## Strain along [100] under uniaxial stress as a control on the uniaxial stress of TiWO4 (P2_1/c)

This search looks for the strain along [100] under uniaxial stress that brings the uniaxial stress of TiWO4 (P2_1/c) to 1.4 GPa within 0.3 GPa. All runs use PET-OMat-S in UPET. The available settings were limited to -2, -1, +1 and +2 %.

A first run is made at -2 % and gives -3.6 GPa. So far the result is too low, and because more stretching needs more tensile stress, the search moves to -1 %. There the calculation gives -2.0 GPa.

According to a straight line through the two latest runs, the target should be met near +1.1 %. The nearest setting, +1 %, gives 1.4 GPa. That result lies close enough to 1.4 GPa, so no further run is needed.